# Finding the right biaxial strain in the (001) plane for a chosen density in Si3N4 (Fd-3m)

The question here is which biaxial strain in the (001) plane brings the density of Si3N4 (Fd-3m) to 3.96 g/cm³, within 0.01 g/cm³. We answer it with r2SCAN calculations in VASP 6.6.1. Only -1.5, -0.75, 0, +0.75 and +1.5 % are available as settings for the runs.

At 0 %, the first calculation comes out at 4.03 g/cm³. With the current value too high, we can use a simple physical fact. Stretching a crystal usually lowers its density. Following this, the search moves to +0.75 % and obtains 3.99 g/cm³. A linear estimate from the last two runs points to about +1.31 %. The nearest setting we can use is +1.5 %, and it gives 3.96 g/cm³. This is close enough to the target of 3.96 g/cm³, and the search stops.